### Tuning the volume per atom of Ge3N4 (P6_3/m) by strain along [0001] under uniaxial stress

Calculations with PBE in SIESTA are used to determine the strain along [0001] under uniaxial stress at which Ge3N4 (P6_3/m) has a volume per atom of 12.903 Å³, within 0.010 Å³. Calculations are available only at -1.6, -0.8, 0, +0.8 and +1.6 %, so the question can be answered only for these settings.

The first run, at 0 %, gives 12.973 Å³.

As the result is too high and stretching a crystal usually gives it more volume, the search moves to -0.8 %. That run gives 12.908 Å³.

With this value inside the tolerance, no further runs are needed.